# Which strain along [001] under uniaxial stress gives Sn3SeS2 (C2/m) the required band gap

The task is to find the strain along [001] under uniaxial stress at which the band gap of Sn3SeS2 (C2/m) reaches 0.190 eV, within 0.006 eV. optB88-vdW calculations in CP2K 2026.2 provide the answer. The crystal structures come from an earlier relaxation with rev-vdW-DF2. The available runs cover -2, -1, 0, +1 and +2 % and no settings in between.

At 0 %, the first run yields 0.238 eV.

Too high. Since one point does not fix the direction, a second run at −1 % follows and yields 0.204 eV.

Progress is in the right direction but insufficient, so we push on to −2 %. This gives 0.174 eV.

The available settings do not include one that hits the target. Settings −2 % and −1 % are adjacent and their results enclose 0.190 eV, but both miss the tolerance. Setting −1 % gives the closer value, 0.204 eV. A straight line through the two results crosses the target at about −1.5 %.